**Finding a target band gap among crystals of two elements**

We search 11 crystals of two elements for a band gap of 5.249 eV, within 0.200 eV. The calculations use HLE17 in VASP. One candidate is done at a time. The crystal structures were relaxed beforehand with a different method, r2SCAN+rVV10.

For each candidate the mean atomic mass is available in advance:

| candidate | structure | mean atomic mass (u) |
|---|---|---|
| ZnS | Cmcm | 48.7 |
| NiO | rock salt | 37.3 |
| BN | P-6m2 | 12.4 |
| BN | zinc blende | 12.4 |
| BP | P6_3/mmc | 20.9 |
| BN | P6_3/mmc | 12.4 |
| SnS | Cmcm | 75.4 |
| SnO | Pmn2_1 | 67.4 |
| BN | wurtzite | 12.4 |
| Si2Te | Cmcm | 61.3 |
| BN | Fmm2 | 12.4 |

In crystals of two elements, the band gap is mostly smaller where the mean atomic mass is higher. Earlier results show this, and we use it to choose.

1. Start with SnO. Result: 2.136 eV.
2. The result is below the target. So the next pick is NiO, with a lower mean atomic mass of 37.3 u. It gives 0.552 eV.
3. For NiO the value went the wrong way. The rule of thumb failed here. The mean atomic mass is not the only factor. The search continues. Since the result is too low, the next candidate has a lower mean atomic mass. This is BN (P-6m2), with 12.4 u. Its result: 5.216 eV.

That is close enough to 5.249 eV. This crystal is the answer.